Among 13 crystals of three elements, one with a band gap of 4.056 eV is sought. The tolerance is 0.100 eV. Calculations run one by one with VASP and revTPSS. The crystal structures had been relaxed beforehand with PBEsol.

The candidates and their known mean atomic masses are listed below.

```
candidate,mean atomic mass (u)
GaAuO2 (R-3m),74.7
Cu3Pd3Sb2 (I-4m2),94.2
MgSiN2 (Pna2_1),20.1
Si2Ge3Sn (Cm),65.5
Pt2SiGe (Pmn2_1),122.7
Ca3PbO4 (C2/m),48.9
AlIn3O6 (Cm),46.7
Pt4Bi7Sb (R3),197.1
MgCdS2 (P3m1),50.2
Sc3InN4 (C2/m),38.2
WMoB (P3m1),96.9
InAu2Pd (Pmmm),153.8
MgSiP2 (I-42d),28.6
```

For crystals of three elements, the mean atomic mass and the band gap tend to move in opposite directions. A higher mean atomic mass usually means a smaller band gap. The search uses this pattern.

1. First, MgSiP2 is calculated. It gives 1.249 eV.
2. This is below the target. The next candidate should have a lower mean atomic mass. The choice is MgSiN2 (20.1 u), which gives 4.086 eV.

The target of 4.056 eV is met by MgSiN2, with 4.086 eV. The search used two runs.